The task is to locate the shear strain between [1-100] and [0001] at which GaN (wurtzite) reaches a band gap of 2.12 eV, with a tolerance of 0.01 eV. Calculations were done with LDA in SIESTA. Only the following settings can be checked: 0, +1.8, +3.6 and +5.4 %.

Starting at 0 % yields 2.16 eV. Run one was made at the end of the range and returned too high a value. That leaves settings on one side only. +3.6 % comes next and gives 2.07 eV. Drawing a straight line through the last two results puts the target near +1.6 %. At +1.8 %, the nearest setting available, the result is 2.12 eV. That meets the target: at +1.8 %, the result is 2.12 eV, after three runs in total.